**Locating the strain along [1-100] under uniaxial stress at which TaSiC2 (R3m) reaches a target mean nearest-neighbour distance**

Calculations with PBE in GPAW determine the strain along [1-100] under uniaxial stress at which TaSiC2 (R3m) has a mean nearest-neighbour distance of 1.9565 Å, to within 0.0010 Å. Runs are available only at -2.4, -1.6, -0.8 and 0 %.

Run 1 at −2.4 % yields 1.9546 Å.

Current result: too low. Because stretching a crystal usually moves its atoms apart, the search moves to −1.6 %. Result: 1.9599 Å. The search ends without a match. Settings −2.4 % and −1.6 % are adjacent and bracket the target of 1.9565 Å. Neither result is within tolerance. Closest: −2.4 %, with 1.9546 Å. A straight line between them gives about −2.11 %.